# Effect of biaxial strain in its plane on the ionisation energy of PtSnSe4 (single layer)

Calculations with PBEsol in VASP were run to find the biaxial strain in its plane that brings the ionisation energy of PtSnSe4 (single layer) to 5.506 eV, within 0.020 eV. Only the following settings are available for the runs: -2, -1, 0, +1 and +2 %.

A first run at 0 % results in 5.438 eV. This is below the target, and one run does not show which way to go, so a second run is made at -1 %. It gives 5.362 eV. Drawing a straight line through the last two results puts the target near +0.9 %, so the next run is at +1 %. It gives 5.512 eV. The target of 5.506 eV is met within the tolerance, and no further runs are needed.